This search covers 12 films that contain gold. It seeks a work function of 5.5 eV (tolerance 0.1 eV) and calculates it with LDA in SIESTA 5.4.2 for one candidate at a time. For each candidate, the mean nearest-neighbour distance from earlier calculations is as follows.

```
candidate,crystal structure,film,mean nearest-neighbour distance (Å)
Cu3Au(111),Cu3Au type,8.6 Å,2.546
Li2AuPt3(11-20),–,"8 Å, Au at the surface",2.557
In3Ag3Au2(0001),–,"10 Å, In at the surface",2.880
Ag3Au2(0001),R-3m,11.8 Å,2.847
AuPt(11-20),WC type,9.7 Å,2.676
Co2AuRe3B3(100),–,"8 Å, Au at the surface",2.148
Y3Au2(100),P4/mbm,12.1 Å,2.883
Cu3Ag3Au2(0001),–,"10 Å, Cu at the surface",2.624
TiAuPt2(110),–,"8 Å, Ti at the surface",2.676
Cu3Ag2Au3Sb4(10-10),–,"11 Å, Ag at the surface",2.629
Zr2AuIrSn2(11-20),R3m,6.8 Å,2.672
Ni3AuPt(100),–,"8 Å, Au at the surface",2.462
```

The choice is guided by earlier results for films that contain gold: where the mean nearest-neighbour distance is larger, the work function is mostly smaller.

First: Ni3AuPt(100), with a work function of 5.3 eV. Below the target. A smaller mean nearest-neighbour distance is tried with Co2AuRe3B3(100) (2.148 Å), which gives 5.4 eV. That matches the target of 5.5 eV, so this is the crystal sought. The search ends after two runs.